Using PBEsol in VASP, we will calculate the effective hole mass of 11 crystals that contain cadmium one by one until we find one at 1.120 mₑ, allowing a deviation of 0.040 mₑ.

From earlier calculations we already know the minimum direct gap of each candidate. The table lists them.

| candidate | structure | minimum direct gap (eV) |
|---|---|---|
| MgCd2SeS2 | I-4m2 | 1.3 |
| MgCdHgTe3 | Imm2 | 0.6 |
| Mg3Zn2CdSe6 | P3m1 | 1.2 |
| CdHgW2O8 | P2 | 2.5 |
| Zn2CdTeSe2 | P3m1 | 0.5 |
| Al2CdSe4 | I-4 | 2.0 |
| Cd4Pb2Se3S3 | P3m1 | 1.1 |
| Mg2Cd3SeS4 | Imm2 | 0.8 |
| MgZn3CdS5 | R3m | 1.6 |
| Mg3Cd3Se5S | P3m1 | 1.2 |
| SrCdBiF | P4/nmm | 0.4 |

Here a trend helps: among crystals that contain cadmium, a larger minimum direct gap mostly goes with a larger effective hole mass, according to earlier results. This guides which candidate to try next.

The first candidate is MgCdHgTe3, and its effective hole mass comes out as 0.164 mₑ.

This is too low, so a crystal with a larger minimum direct gap is taken next: CdHgW2O8, with 2.5 eV. It gives 1.096 mₑ.

That value is close enough to the target of 1.120 mₑ, and this crystal is the one the search was after. It took two runs.